Problem: 12 crystals that contain phosphorus are candidates for a width of the top valence band of 5.1 eV, within 0.2 eV. We calculate them one by one with r2SCAN in the unnamed code. Start from volume per atom, known for each candidate from earlier calculations.

```
candidate	structure	volume per atom (Å³)
GaP	zinc blende	20.2
AlP	zinc blende	20.6
BP	wurtzite	11.7
ZnGeP2	chalcopyrite	19.9
YP	zinc blende	31.1
ZnSiP2	chalcopyrite	18.9
InP	zinc blende	25.8
K3P	P6_3/mmc	35.0
InP	wurtzite	25.7
BP	zinc blende	11.7
CdSiP2	chalcopyrite	21.2
ZnSnP2	chalcopyrite	22.6
```

Use the trend found earlier for crystals that contain phosphorus: a larger volume per atom mostly means a smaller width of the top valence band.

1. The first candidate is YP, with a width of the top valence band of 0.8 eV.
2. The result is below the target, so we move to a smaller volume per atom and take BP (wurtzite), at 11.7 Å³. Result: 5.1 eV.

This is the one looked for. It agrees with 5.1 eV within the tolerance.